### Finding the pressure at which LaScAl2O6 (P4/mmm) reaches a target mean nearest-neighbour distance

In this protocol the pressure is varied until the mean nearest-neighbour distance of LaScAl2O6 (P4/mmm), calculated with r2SCAN in VASP, matches 1.967 Å within 0.001 Å. Runs are available at 0, 3, 6 and 9 GPa and at no other setting.

At 9 GPa, the starting point of the search, the result is 1.960 Å. As the current result is too low and pressure usually brings the atoms closer together, the search continues on the side this indicates, with 3 GPa. That run gives 1.975 Å.

Drawing a straight line through the two most recent results, we estimate that the target is reached near 6.2 GPa. We therefore run at 6 GPa, the closest available setting, and obtain 1.967 Å. With this value inside the tolerance, the search is complete after three runs.

The following table gives every run of the procedure in the sequence in which it was performed.

| pressure (GPa) | mean nearest-neighbour distance (Å) |
|---|---|
| 9 | 1.960 |
| 3 | 1.975 |
| 6 | 1.967 |